Which share of Ta replaced by Sb brings the volume per atom of NaTaO3 (Pnma) to 12.040 Å³, within 0.020 Å³, can be answered with SevenNet-0 calculations in SevenNet, and that is what was done here. Runs are only possible at 0, 25, 50, 75 and 100 %, so the answer has to come from one of those settings.

A first calculation at 0 % comes out at 12.145 Å³. The first run used the setting at the very end of the range, and its result was too high, so the search continued with the settings on the only side left, beginning with 25 %. It gave 12.046 Å³. That falls within the tolerance, so no further runs are needed.